Search over 10 crystals that contain lanthanum for an elastic constant C13 of 20.4 GPa, to within 3.0 GPa. Calculations: MACE-MPA-0 in MACE 0.3.16, one crystal at a time. Earlier calculations already give the formation energy of every candidate. Listed below.

```
candidate	structure	formation energy (eV/atom)
La2ScAlO6	P4/mmm	-3.456
LaScTa2O8	I-4	-3.302
KLaZnH6	P3m1	-0.316
La2BeSnO6	R-3	-2.778
LaTlSe2	R-3m	-1.472
LaIn2BiO6	P-3m1	-2.093
LaNbC2	P4/mmm	0.182
LaGa5Co	P4/mmm	-0.449
LaInTeO	R3m	-1.821
Li3LaMn2	P6/mmm	0.248
```

Past results for crystals that contain lanthanum: where the formation energy is higher, the elastic constant C13 is mostly lower. Choosing candidates on that basis.

For LaInTeO, taken first, the calculated elastic constant C13 is 24.8 GPa. Result above target. Next candidate LaTlSe2, whose formation energy of -1.472 eV/atom is higher. It gives 22.4 GPa. This crystal meets the target of 20.4 GPa. Search ended after two runs.